# Locating the biaxial strain in the (001) plane at which Co2NiPdPt2 (C2/m) attains a prescribed volume per atom

The question here is at which biaxial strain in the (001) plane the volume per atom of Co2NiPdPt2 (C2/m) reaches 13.304 Å³, within 0.010 Å³, and calculations with MACE-MPA-0 in MACE 0.3.16 are used to answer it. The search is confined to the settings -1, -0.5, 0, +0.5 and +1 %, since these are the only ones at which a run can be made.

The first run, at 0 %, gives 13.444 Å³. It is known that stretching a crystal usually gives it more volume. With the current value too high, this fixes the side on which the search must continue, and the run with -1 % returned 13.303 Å³. This meets the target 13.304 Å³ within the tolerance, which concludes the search after two runs.